For ZnAl2O4 (spinel), the question is which pressure brings the minimum direct gap to 4.18 eV, within 0.02 eV. Runs with PBEsol in Quantum ESPRESSO settle it. For this question the available settings are 0, 3, 6 and 12 GPa, and the answer must be drawn from among them.

A first calculation at 0 GPa yields 3.98 eV. The first run used a setting at one end of the available range, and its value came out too low. Only the settings on one side of it therefore remain, and the next is 3 GPa, which gives 4.09 eV. A straight line through the last two runs reaches the target at about 5.5 GPa. The nearest setting available is 6 GPa, which gives 4.19 eV. The result meets the target of 4.18 eV within the tolerance, which ends the search after three runs.